Our aim is to find the biaxial strain in the (10-10) plane at which Y2ScAlN4 (R-3m) has a volume per atom of 12.287 Å³, within 0.010 Å³. To this end we carry out a series of r2SCAN calculations in the unnamed code. The only settings at which we can run the calculation are 0, +0.5, +1 and +1.5 %.

The search opens with a run at 0 %, which gives 12.215 Å³. To correct a value that is too low, we use the fact that stretching a crystal usually gives it more volume. It points to +1 % as the next setting, for which we find 12.372 Å³. A straight line through the last two runs reaches the target at about +0.46 %. The nearest available setting is +0.5 %, which gives 12.293 Å³. That falls within the tolerance, so no further runs are needed, and the search is complete after three runs.